**Tuning the band gap of Ag3AsS4 (Pmn2_1) by thickness of a film with (100) faces**

Calculations with r2SCAN in the unnamed code are used to find the thickness of a film with (100) faces at which Ag3AsS4 (Pmn2_1) attains a band gap of 1.332 eV, to within 0.030 eV. Calculations are available only at the settings 3.9, 7.7, 11.6 and 15.5 Å.

At 7.7 Å, the initial run gives 1.825 eV. To learn which way to move from a value above the target, a second calculation is carried out at 11.6 Å. It gives 1.412 eV.

The value moved toward the target without reaching it, and the search continues further at 15.5 Å, which gives 1.326 eV. The result therefore matches the target of 1.332 eV within the tolerance, and no further runs are needed.